## Setting the transverse strain of MgSiO3 (C2/c) by strain along [010] under uniaxial stress

Objective: find the strain along [010] under uniaxial stress at which the transverse strain of MgSiO3 (C2/c) reaches 0.3 %, within 0.1 %. Method: PBEsol calculations in VASP. The accessible settings are limited to -2, -1, +1 and +2 %.

Run 1 at +2 %: -0.5 %.

The current value is too low. Since a crystal that is stretched in one direction usually shrinks across it, the next run uses +1 %. It gives -0.3 %.

By a linear estimate, the target lies at about -2.0 %. Running at the nearest available setting, -2 %, gives 0.6 %.

The last two runs, joined by a straight line, give an estimate of about -1.0 %. The next run is at -1 %, the nearest setting available, and gives 0.3 %.

This is within tolerance of the target, and the search ends.